We looked among 13 crystals of space group I-4 for one whose longitudinal speed of sound came to 3.310 km/s, within 0.200 km/s, calculating one candidate after another with PBEsol in VASP 6.6.1.

Previous calculations supplied the starting point, namely the mean nearest-neighbour distance of each candidate, listed here.

```
candidate,mean nearest-neighbour distance (Å)
ZrSnSe4,2.5414
YTaSi2O8,1.7409
AlGaHgS4,2.3083
YScV2O8,1.8177
ZnIn2S4,2.3751
InTlAg2S4,2.4972
Mg2HfSiAs4,2.4534
MgCdSi2As4,2.4282
Ga2HgS4,2.3222
Al2CdS4,2.2992
Cd2SnPbP4,2.5415
GaCuSiSe4,2.3331
Li2ZnSiS4,2.2297
```

This rule held for crystals of space group I-4 in earlier results: those with a larger mean nearest-neighbour distance mostly had a lower longitudinal speed of sound. It shaped the order of the search.

The first candidate was YScV2O8, with a longitudinal speed of sound of 7.162 km/s. With the result too high, the next pick was Mg2HfSiAs4, whose mean nearest-neighbour distance was larger at 2.4534 Å. It gave 4.176 km/s. The value was too high, pointing to a larger mean nearest-neighbour distance. The next candidate, ZrSnSe4 with 2.5414 Å, gave 2.147 km/s. The last two points, on a straight line, placed the target at a mean nearest-neighbour distance of about 2.4910 Å. Among those left, InTlAg2S4 with 2.4972 Å came closest. Its result was 3.776 km/s. Here the trail went cold. The wanted crystal, going by the results and the rule that had shaped the search, needed a mean nearest-neighbour distance between 2.4972 Å and 2.5414 Å. Every candidate still waiting to be tried fell outside those bounds. Of all the crystals computed, InTlAg2S4's value of 3.776 km/s had been the closest.